### Screening crystals that contain hafnium for a target band gap

To find a band gap of 3.997 eV, within 0.030 eV, among 12 crystals that contain hafnium, we calculate the band gap of single candidates in turn, with revPBE in GPAW 26.7.0. We did not relax the structures with the same method: that step had already been done with PBE+D3(BJ). The table below lists the mean atomic mass of each candidate, which is already known.

```
candidate	structure	mean atomic mass (u)
Hf3SeS5	P31m	86
HfSeS	P3m1	97
HfSn2Se3S3	P3m1	83
HfSnSe3S	P3m1	94
HfCl4	P2/c	64
HfReSeS3	P3m1	90
Hf2TeSeS2	P3m1	105
HfSeS	Cm	97
HfPtSe2S2	P2/m	99
Hf3Se5S	P31m	107
ZrHf3S8	P-3m1	74
HfSe2	CdI2 type	112
```

For crystals that contain hafnium, earlier results suggest that mean atomic mass and band gap mostly move in opposite directions. A candidate with a higher mean atomic mass is therefore likely to have a smaller band gap, and we choose accordingly.

The first candidate is HfSe2, and its band gap comes out as 0.318 eV. The value lies below the target. Moving to a lower mean atomic mass, we calculate HfCl4, whose mean atomic mass is 64 u, and get 4.000 eV. That is close enough to the target of 3.997 eV, so this crystal is our answer.